To find the biaxial strain in the (0001) plane at which the in-plane stress of Co10NiCu (P3m1) comes to 4.513 GPa, give or take 0.500 GPa, I did a series of EAM runs in LAMMPS. I have -1.6, -0.8, +0.8 and +1.6 % to choose from when setting up runs, and nothing in between.

I began with -0.8 % and got -2.910 GPa. The result so far is too low. Since more stretching needs more tensile stress, I moved to +0.8 %, which gives 2.540 GPa. From a linear estimate over the last two runs, the target should be near +1.38 %. The nearest setting I can use is +1.6 %: 4.773 GPa. This lies within the tolerance, which ends the search after three runs.